## Using the strain along [1-100] under uniaxial stress to reach a given volume per atom for TaPt2MoSe8 (P-6m2)

We look for the strain along [1-100] under uniaxial stress that brings the volume per atom of TaPt2MoSe8 (P-6m2) to 21.75 Å³, with a tolerance of 0.02 Å³, using r2SCAN+rVV10 calculations in VASP. Calculations can only be run at the following settings: -1.6, -0.8, 0, +0.8 and +1.6 %.

Starting at 0 %, we obtain 21.59 Å³. Our value is too low. It is known that stretching a crystal usually gives it more volume, so the search continues with +0.8 %. This gives 21.68 Å³.

From a straight line through the two most recent points, the target lies near +1.42 %. At +1.6 %, the nearest available setting, the result is 21.76 Å³. This is within the tolerance, so the search stops here.